Target: a longitudinal speed of sound of 6.815 km/s, within 0.100 km/s, among 14 crystals of four elements. Candidates were calculated one by one with MACE-MPA-0 in MACE. Previous calculations provide the mean nearest-neighbour distance for every candidate, listed below.

```
candidate           mean nearest-neighbour distance (Å)
ScAlGa2O6 (P1)                                     1.87
Ga6As4PN (Pm)                                      2.30
SrZrAl4Pd4 (P4mm)                                  2.62
La2ScGaO6 (Fm-3m)                                  2.13
LiCuOs2O6 (R32)                                    1.92
ZrHfCo4Si4 (Cmmm)                                  2.37
AlBSbAs (Pm)                                       2.28
La3Ge2N3O4 (Immm)                                  2.15
Fe4NiPd2Pt (C2/m)                                  2.64
Cd2Co3Ni3C2 (P4mm)                                 2.07
Zr2Hf4C3N3 (Cm)                                    2.27
Mg2SiGeO6 (C2/m)                                   1.89
Sr2ZrHfO6 (P4mm)                                   2.20
CaZnTeSe (P3m1)                                    2.65
```

Among earlier results for crystals of four elements, those with a larger mean nearest-neighbour distance mostly have a lower longitudinal speed of sound, which guides the choice here.

The first candidate is Fe4NiPd2Pt, with a longitudinal speed of sound of 5.070 km/s.

Below the target, hence a smaller mean nearest-neighbour distance: Zr2Hf4C3N3, with 2.27 Å, gives 6.776 km/s.

That identifies the crystal sought, and no further candidates are needed.